Picking out one of the crystals of space group Fdd2 that contain sulfur by its formation energy

The search covers 8 crystals of space group Fdd2 that contain sulfur, looking for a formation energy of -0.0858 eV/atom within 0.0200 eV/atom, and each candidate is calculated individually with PBEsol in VASP 6.6.1. Earlier calculations already give the volume per atom for every candidate, as listed here:

| candidate | volume per atom (Å³) |
|---|---|
| Au2S3 | 20.135 |
| P2S5 | 24.493 |
| TiP2S6 | 25.735 |
| ZrP2S6 | 27.465 |
| Au2GeS3 | 21.450 |
| NaBiS2 | 22.951 |
| Ta2Te2S9 | 23.594 |
| HfP2S6 | 27.068 |

In earlier results for crystals of space group Fdd2 that contain sulfur, those with a larger volume per atom have mostly had a lower formation energy, and this guides the choice here.

The first candidate is NaBiS2, and its formation energy comes out at -0.7545 eV/atom. The value falls short, so the next choice is Au2S3, whose volume per atom of 20.135 Å³ is smaller. Its result is 0.0167 eV/atom. As the result lies above the target, the search continues with Au2GeS3, where the volume per atom is larger at 21.450 Å³, and obtains -0.0974 eV/atom. This crystal fits the requirement, so no further candidates need to be checked.